Finding the pressure at which AlH3 (R-3c) reaches a target density

To determine at which pressure the density of AlH3 (R-3c) comes to 1.603 g/cm³ (within 0.010 g/cm³), we performed a series of PET-MAD-S 1.6+D3(BJ) calculations with UPET 0.3.1. Runs can be carried out only at 0, 1.5, 3 and 4.5 GPa, with no intermediate settings.

The first run, at 0 GPa, gives 1.518 g/cm³. With the current value too low, the choice of the next setting follows from the fact that pressure raises the density. Accordingly, 3 GPa is calculated next and yields 1.658 g/cm³.

A straight line through the last two runs reaches the target at about 1.8 GPa. The nearest available setting is 1.5 GPa, which gives 1.597 g/cm³. This value is within the tolerance, so the search ends after three runs.